This workflow searches 9 sheets that contain oxygen for one whose maximum atomic spin moment equals 0.923 μB to within 0.100 μB, calculating candidates one after another with PBEsol in VASP. Each candidate's mean nearest-neighbour distance has been calculated before, and the table below summarizes these results.

```
candidate  mean nearest-neighbour distance (Å)
MnBrO                                     2.13
VO2                                       1.93
V2CO2                                     1.81
V2SiO2                                    1.90
Cd2FeO6                                   1.92
NiCuO4                                    1.85
V2GeO2                                    1.91
HfVO4                                     1.97
VCrCl2O2                                  2.08
```

Since, among sheets that contain oxygen, the maximum atomic spin moment has mostly been larger where the mean nearest-neighbour distance is larger, the workflow takes this into account when choosing the next candidate.

Starting the search, VO2 is calculated first and gives 0.519 μB.

Since the result lies below the target, a crystal with a larger mean nearest-neighbour distance is taken next: HfVO4, at 1.97 Å, which gives 1.011 μB.

The result matches the target of 0.923 μB within the tolerance, so the search stops with this crystal.